In this section I look for the biaxial strain in the (0001) plane that brings the density of Al5InSbN5 (P3m1) to 4.59 g/cm³, within 0.01 g/cm³, with calculations done in the unnamed code at the PBEsol level. Only the settings -2, -1, 0, +1 and +2 % were available for the runs.

The first run, at +1 %, gives 4.49 g/cm³. Physics gives a clear hint here: stretching a crystal usually lowers its density. With the value too low, the next setting to try was 0 %, and it produced 4.54 g/cm³. A straight line through the last two runs reaches the target at about -1.0 %, so the next run was made at the nearest available setting, -1 %, which gives 4.59 g/cm³. That is within the tolerance, so this run concluded the search.